Goal: among 14 crystals of space group C2/m, one with a formation energy of -1.05 eV/atom, within 0.10 eV/atom. The formation energy is calculated per candidate with PBEsol in CP2K. Previous calculations provide the volume per atom of each candidate. The table lists them.

```
candidate  volume per atom (Å³)
Sc2GaN3                  10.685
Sc2InN3                  11.739
Sc2AlN3                  10.335
VW2Si6                   13.202
HfTi3Se8                 21.827
Si3SnO8                   8.991
Pb2SO5                   16.132
Ti4ZnPt                  15.632
HfTi3O8                  10.846
Zr2HfTiO8                12.083
Sc3Al2N5                 10.195
Ca2TaBiO6                13.981
Zr2WSnS8                 22.374
Mo2As3                   17.338
```

Within crystals of space group C2/m, earlier results show that the formation energy is mostly higher when the volume per atom is larger. Candidates are chosen with this in mind.

1. Starting with Sc2GaN3, we get -1.47 eV/atom.
2. This is too low, so the next candidate has a larger volume per atom: Zr2HfTiO8, with 12.083 Å³. It gives -3.40 eV/atom.
3. The result for Zr2HfTiO8 moved away from the target, against the rule of thumb. The volume per atom is therefore not all that counts, and the search goes on. Since the value is below the target, the next choice is HfTi3Se8, whose volume per atom is larger at 21.827 Å³. The result is -1.03 eV/atom.

This is the crystal the search was looking for.